Search over 13 films that contain nitrogen for a band gap of 1.8 eV, within 0.1 eV. Method: r2SCAN+D3(BJ)-ATM. Program: the unnamed code. One candidate per run.

The table below gives the mean nearest-neighbour distance of every candidate. These values come from earlier calculations.

```
candidate,crystal structure,film,mean nearest-neighbour distance (Å)
Sc3InN4(110),P4/mmm,6.8 Å,2.208
Hf2CN4(10-11),P-3m1,11.3 Å,1.709
MgGeN2(100),Pna2_1,11.0 Å,1.859
Ca2NCl(11-20),R-3m,5.4 Å,2.417
MoN(10-10),P6_3/mmc,4.9 Å,2.073
TaNO(010),P2_1/c,5.1 Å,1.917
InN(10-10),wurtzite,12.3 Å,2.109
HfN(001),rock salt,13.6 Å,2.206
Sc4InN5(110),I4/mmm,9.1 Å,2.196
Ba6NO3F2(010),C2/m,17.6 Å,2.645
HfTiN2(001),Pmmn,15.8 Å,2.164
ZnAlNO(100),Pca2_1,11.0 Å,1.826
YSc2N3(001),Cmcm,7.0 Å,2.208
```

For films that contain nitrogen, earlier results indicate that the band gap is mostly smaller where the mean nearest-neighbour distance is larger. The search uses this to decide which candidate to try. The search starts with Ba6NO3F2(010). The result is 0.0 eV. That is too low. So the next candidate has a smaller mean nearest-neighbour distance: Sc4InN5(110), with 2.196 Å. It gives 1.2 eV. The last two results, joined by a straight line, point to a mean nearest-neighbour distance of about 1.972 Å. TaNO(010), at 1.917 Å, is the closest left. It gives 1.0 eV. For TaNO(010), the value moved the wrong way. The mean nearest-neighbour distance is not the only factor. The search goes on. With the result below the target, the search moved to Hf2CN4(10-11), whose mean nearest-neighbour distance is smaller at 1.709 Å, and obtained 3.1 eV. By a straight line through the two latest results, the target lies near a mean nearest-neighbour distance of 1.838 Å. ZnAlNO(100) is closest among the rest, at 1.826 Å, and gives 2.2 eV. A linear estimate from the last two results gives a mean nearest-neighbour distance of about 1.878 Å. The nearest candidate left is MgGeN2(100) (1.859 Å). Result: 1.8 eV. This is the one that was looked for, with the target of 1.8 eV met.